At which pressure does TaAl2 (P6_222) attain a volume per atom of 15.418 Å³, within 0.070 Å³? The question was addressed by a series of MACE-MPA-0 calculations in MACE 0.3.16. Runs can be carried out at 0, 4, 8, 12 and 16 GPa and at no other settings.

The first run, at 0 GPa, gave 16.572 Å³. As the result is too high and pressure lowers the volume per atom, the search was moved accordingly. With 8 GPa, 15.785 Å³ was obtained. A linear estimate from the last two results places the target near 11.7 GPa. The closest available setting is 12 GPa, which gave 15.465 Å³. The required value of 15.418 Å³ is reproduced within the tolerance. No further settings were tried.